Which of these 14 crystals of space group R3m has a shear modulus of 61.2 GPa, within 4.0 GPa? The shear modulus is calculated with PET-OMat-S in UPET 0.3.1, one candidate at a time. Earlier calculations have already provided the volume per atom for all candidates. They are:

```
candidate	volume per atom (Å³)
Fe2CoNi2Pt3	13.2
SnC4	9.5
ScZnAsSe	26.4
Nb3Co7W3	13.3
In5AsP4	27.1
Si9Sn	21.7
Nb3V3Ru2	15.3
TiAl2Ag	16.8
TaCu3SeS3	21.6
GaB4PN4	8.1
Sc2Ni2SnTe	19.2
Si3Ge3SnC	20.1
Mg5Se4S	26.2
Be3Cd2TeS4	20.1
```

Since earlier results for crystals of space group R3m show a larger volume per atom mostly going with a lower shear modulus, the search follows that pattern when choosing candidates.

The search begins with In5AsP4, at 29.9 GPa. That is too low, so next comes a crystal with a smaller volume per atom: Si9Sn, at 21.7 Å³. It gives 51.9 GPa. A linear estimate from the last two results points to a volume per atom of about 19.4 Å³. The closest remaining candidate is Sc2Ni2SnTe, at 19.2 Å³, and it gives 59.4 GPa. That matches the target of 61.2 GPa, so the search ends here.